We search for the biaxial strain in the (001) plane that sets the strain normal to the plane of TiNbN2 (P4/mmm) to -0.486 % within 0.060 %. Each run uses PET-MAD-S 1.6 in UPET. Calculations are available only at -1.5, -0.75, +0.75 and +1.5 %.

We start at -0.75 %. This gives 0.292 %. The result to date is too high. The next step follows from the fact that a crystal that is stretched in a plane usually gets thinner across it. Setting +0.75 % gives -0.271 %. Fitting a straight line to the last two points gives roughly +1.32 %. The nearest setting we can use is +1.5 %. It returns -0.524 %. This agrees with the target within the tolerance, and the search ends.